We look for the pressure that gives Sr2MoO4 (I4/mmm) a lattice parameter c of 12.7759 Å, within 0.0100 Å, using PBEsol calculations in VASP. For this exercise, the available settings are limited to 0, 2, 4 and 6 GPa.

At 0 GPa, the first run gives 12.8468 Å. So far the result is too high, and it is known that pressure usually shortens the lattice parameters. The search therefore continues with 4 GPa and obtains 12.7169 Å. Next, a linear estimate from the last two runs gives about 2.2 GPa, so the run is made at 2 GPa. It gives 12.7792 Å. The target of 12.7759 Å is now met within the tolerance, and the search is complete.